# What biaxial strain in the (0001) plane gives Co9Cu5 (P3m1) the density we want?

We want the biaxial strain in the (0001) plane at which Co9Cu5 (P3m1) has a density of 8.999 g/cm³, to within 0.020 g/cm³, and we find it with PET-OMat-S calculations in UPET. Results can be obtained for -2.4, -1.6, -0.8 and 0 % and nothing in between.

A first calculation at -1.6 % yields 9.205 g/cm³. With the current value too high, we can use a simple physical fact. Stretching a crystal usually lowers its density. Following this, the search moves to -0.8 % and obtains 9.099 g/cm³. A linear estimate from the last two runs points to about -0.05 %. The nearest setting we can use is 0 %, and it gives 8.997 g/cm³. This meets the target of 8.999 g/cm³ within the tolerance, so no further runs are needed. In all, the search took three runs.

The following table gathers the runs from start to finish, in the order they were made.

| strain (%) | density (g/cm³) |
|---|---|
| -1.6 | 9.205 |
| -0.8 | 9.099 |
| 0 | 8.997 |